## Finding the share of C replaced by Ge that gives SiC (zinc blende) a chosen volume per atom

We seek the share of C replaced by Ge at which SiC (zinc blende) has a volume per atom of 21.345 Å³, to within 0.600 Å³, and we use AM05 in VASP to find it. We can run the calculation only at 0, 25, 50, 75 and 100 %.

The search opens with a run at 50 %. It yields 14.959 Å³. This value is too low, and one run does not tell us which way to go, so we add a second run at 0 %. It gives 10.331 Å³. The step takes us further from the target, so we reverse direction and calculate at 75 %. This gives 18.082 Å³.

The last change points the right way without reaching the target, so we push on to 100 %. There we find 21.518 Å³. The value falls within the tolerance, which concludes the search. Interpolation places the setting for exactly 21.345 Å³ at about 98.7 %.

For reference, the next table gathers all of these runs in the sequence in which they were performed.

```
share replaced (%)  volume per atom (Å³)
50                                14.959
0                                 10.331
75                                18.082
100                               21.518
```